# Screening crystals that contain germanium for a given band gap

This section describes how I searched 9 crystals that contain germanium for a band gap of 0.9 eV (within 0.2 eV), computing the band gap for each candidate in turn with mBJ in VASP 6.6.1. The structures used here are those obtained from an earlier relaxation with PBE.

The table below gives the known mean atomic mass for every candidate.

| candidate | mean atomic mass (u) |
|---|---|
| HfSi4GeN8 (Pm) | 34.0 |
| SiGe (Pmma) | 50.4 |
| Ge2CO6 (C222) | 28.1 |
| Si3Ge3N8 (Cc) | 29.6 |
| GeSnO4 (Pmn2_1) | 42.6 |
| SiGePb2O8 (C2/m) | 53.6 |
| GePbB2O6 (R-3) | 39.7 |
| SiGeS4 (I-4) | 38.2 |
| Si3GeO8 (P-4) | 23.7 |

For crystals that contain germanium, earlier calculations show that the band gap mostly falls as the mean atomic mass rises: a higher mean atomic mass usually comes with a smaller band gap. This guided my choice. The first candidate is GePbB2O6, whose band gap comes out as 5.1 eV. To bring the result down, I turned to SiGePb2O8, which has a higher mean atomic mass of 53.6 u. Its result is 0.5 eV. A straight line through the last two results puts the target at a mean atomic mass of about 52.4 u. Of the remaining candidates, SiGe comes nearest (50.4 u), and it gives 1.0 eV. That is within the tolerance of the target, and I stopped the search at this crystal.